## Search among sulfur-doped crystals for a crystal with a set substitution energy

It is to be found which of 8 sulfur-doped crystals reaches a substitution energy of 4.11 eV to within 0.20 eV. For this, r2SCAN+rVV10 calculations in the unnamed plane-wave code are run on one candidate at a time.

The following table lists the distance to the site's neighbours of the candidates, taken from earlier calculations.

\begin{tabular}{lrrr}
\hline
candidate & crystal structure & defect & mean distance to neighbours (Å) \\
\hline
GeBi4Te7 & P-3m1 & S-doped, cell of 36 atoms & 2.7609 \\
ThSeO & P4/nmm & S-doped, cell of 24 atoms & 3.2278 \\
BN & wurtzite & S-doped, cell of 72 atoms & 1.7851 \\
Ge2Sb2Te5 & P-3m1 & S-doped, cell of 36 atoms & 3.0719 \\
BaGeB2O6 & R-3 & S-doped, cell of 40 atoms & 1.8202 \\
Sr3Ti2O7 & I4/mmm & S-doped, cell of 48 atoms & 2.3215 \\
Ba3SnO & Pm-3m & S-doped, cell of 40 atoms & 2.9422 \\
CaV2O5 & Pmmn & S-doped, cell of 32 atoms & 2.0694 \\
\hline
\end{tabular}

The selection is guided by a trend seen in earlier results for sulfur-doped crystals: where the distance to the site's neighbours is larger, the substitution energy is mostly lower.

A first calculation was made for S-doped Ge2Sb2Te5, giving -0.15 eV. To bring the result up, a candidate with a smaller distance to the site's neighbours is needed. The next calculation is for S-doped Sr3Ti2O7, with a distance to the site's neighbours of 2.3215 Å, and gives 4.19 eV. The result matches the target, 4.11 eV, and this crystal is accepted. The search is completed after two runs.